This workflow looks for the biaxial strain in the (10-10) plane that brings the mean nearest-neighbour distance of Cr2AlC (P6_3/mmc) to 2.1367 Å, allowing a deviation of 0.0005 Å, and answers the question with r2SCAN calculations in VASP. The available settings are 0, +1, +2 and +3 %, and runs at any other setting are not possible.

The search begins at +1 %, where the calculation gives 2.1306 Å. The value obtained so far is too low. Because stretching a crystal usually moves its atoms apart, the search moves to +2 %, which gives 2.1337 Å. The linear estimate from the last two runs is about +3.0 %. Taking the nearest available setting, +3 %, the calculation gives 2.1368 Å. The result is within the tolerance, so the workflow accepts it and stops the search.